**Target volume per atom for TiNbSi4 (F222): search over strain along [100] under uniaxial stress**

Goal: a volume per atom of 14.46 Å³ for TiNbSi4 (F222), within 0.02 Å³, by varying the strain along [100] under uniaxial stress. All runs use PBE in the unnamed plane-wave code. Each run must use one of the following settings: -1.6, -0.8, 0, +0.8 and +1.6 %.

Run 1 at +0.8 %: 14.55 Å³. With the value too high, the search moves toward -0.8 % because stretching a crystal usually gives it more volume. That run gives 14.39 Å³. Drawing a straight line through the last two runs puts the target at about -0.10 %. The run at 0 %, nearest to it, gives 14.47 Å³. This meets the target 14.46 Å³ within the tolerance. The search ends here, after three runs.

For reference, the runs described above are listed below in the order they were carried out.

| strain (%) | volume per atom (Å³) |
|---|---|
| 0.8 | 14.55 |
| -0.8 | 14.39 |
| 0 | 14.47 |